This search looks for the thickness of a film with (110) faces that brings the mean nearest-neighbour distance of TiRu2Si (Heusler) to 2.536 Å, with a tolerance of 0.001 Å, using PBEsol calculations run in the unnamed code. Only the settings 6.3, 10.5, 14.7 and 18.9 Å were available for the runs.

At 10.5 Å, the starting point, the result is 2.526 Å.

Because the value lies below the target and the direction is not yet known, we add a run at 18.9 Å. It yields 2.542 Å.

The values at 10.5 Å and 18.9 Å lie on opposite sides of the target, so 14.7 Å is chosen next. The result is 2.535 Å.

This lies within the tolerance, which completes the search.